Aim of this series: the biaxial strain in the (100) plane giving Si (Cmcm) a mean nearest-neighbour distance of 2.28 Å within 0.01 Å, found from runs with spline MEAM in LAMMPS. The runs were limited to -3, -1.5, 0, +1.5 and +3 %. No other settings were possible.

The first run, at 0 %, gave 2.32 Å. Result too high. Because stretching a crystal usually moves its atoms apart, the search moved to −1.5 %, which returned 2.29 Å. That met the target within the tolerance. The search was closed after two runs.